Search over strain along [0001] under uniaxial stress for Mg6ZnO7 (R-3m), target transverse strain -0.27 % within 0.03 %, using PBE in VASP 6.6.1. Only -1.6, -0.8, +0.8 and +1.6 % are available as settings.

First run at -1.6 %: 0.29 %. So far the value is too high. It is known that a crystal that is stretched in one direction usually shrinks across it, so the next run uses +0.8 % and gives -0.13 %. The last two points, joined by a straight line, give about +1.60 %. Closest available is +1.6 %, giving -0.25 %. This is within tolerance, and the search ends after three runs.